Screening films with (11-20) faces by ionisation energy

Among 9 films with (11-20) faces, one with an ionisation energy of 4.73 eV, within 0.03 eV, is sought. Each candidate gets a separate PBEsol calculation in VASP. The band gap of every candidate is known from earlier calculations:

```
candidate,crystal structure,film,band gap (eV)
NaNbO3(11-20),R3c,5.5 Å,3.4
GeSe(11-20),R3m,9.8 Å,0.5
Al2Ga4SbAsP4(11-20),–,"8 Å, As at the surface",0.9
MgSnO3(11-20),R-3,5.3 Å,2.1
AlGaB2N4(11-20),P3m1,4.3 Å,1.6
Cd2HgTeS2(11-20),P3m1,4.3 Å,1.7
MgZn2Se3(11-20),P3m1,8.1 Å,2.1
Cd2Hg2Te3Se(11-20),P3m1,9.1 Å,1.1
InN(11-20),–,"7 Å, In at the surface",0.5
```

In earlier results for films with (11-20) faces, those with a larger band gap mostly have a higher ionisation energy. The choice of candidate follows this trend. The first run, on MgSnO3(11-20), yields 6.88 eV. Too high, so the search moves to a smaller band gap and takes GeSe(11-20) (0.5 eV), which yields 4.73 eV. This is the crystal the search was looking for.